Calculations with PBEsol in VASP 6.6.1 tell us at which pressure the elastic constant C33 of MgTiO3 (R-3) equals 298.9 GPa within 1.0 GPa. Only the settings 0, 2.5, 5 and 7.5 GPa are available for a run, and the search stays within them.

The first run, at 0 GPa, gives 270.7 GPa.
The search starts at the end of the available range, but the value there is too low. As a result, every remaining candidate lies on one side, and 2.5 GPa comes next. It yields 278.6 GPa.
Drawing a straight line through the last two results, we expect the target at about 8.9 GPa. The closest setting we can use is 7.5 GPa, which yields 299.4 GPa.
With this value inside the tolerance, no further run is needed.